**Searching among crystals of space group P3m1 that contain nitrogen for a chosen elastic constant C33**

Which of 12 crystals of space group P3m1 that contain nitrogen has an elastic constant C33 of 317 GPa, within 10 GPa? We answer this by calculating candidates one by one with PET-OMAD-S in UPET 0.3.1. Earlier calculations give the formation energy for every candidate, as listed in the following table.

| candidate | formation energy (eV/atom) |
|---|---|
| TiVMoN3 | -1.153 |
| TiTaCN | -0.952 |
| Ga3SbPN | -0.029 |
| Zr2TaC2N | -1.179 |
| ZrNbCN | -1.195 |
| AlGaIn4N6 | -0.282 |
| ZrHfNbN3 | -1.700 |
| Hf5TaCN5 | -1.673 |
| Ga2InN3 | -0.343 |
| AlGa3In2N6 | -0.483 |
| Ta2Nb2CN | -0.784 |
| GaInSb2N4 | 0.302 |

Earlier results for crystals of space group P3m1 that contain nitrogen show that those with a higher formation energy mostly have a lower elastic constant C33. This guides the choice of the next candidate.

The first candidate is ZrHfNbN3, and its elastic constant C33 comes out as 385 GPa.

This is too high, so we turn to a crystal with a higher formation energy: ZrNbCN, with -1.195 eV/atom. It gives 510 GPa.

Here the rule of thumb fails: ZrNbCN lies further from the target, which shows that the formation energy is not the only factor. Being above the target, this points to a higher formation energy, so we try Ga2InN3 at -0.343 eV/atom. It yields 327 GPa.

The result agrees with 317 GPa within the tolerance, so this is the crystal that was sought.